To find the biaxial strain in the (0001) plane that gives GeSn (R3m) a mean nearest-neighbour distance of 2.5841 Å (within 0.0010 Å), we ran a series of GFN1-xTB calculations in tblite 0.8.0. For this question, the choice is limited to -1.6, -0.8, 0, +0.8 and +1.6 %, since those are the only settings at which runs are possible.

The first run, at 0 %, gives 2.5711 Å. At this point the result is too low. It is known that stretching a crystal usually moves its atoms apart. Following that, the next run uses +1.6 %, and the value there is 2.5837 Å. This is acceptably close to the target of 2.5841 Å, so the search is complete.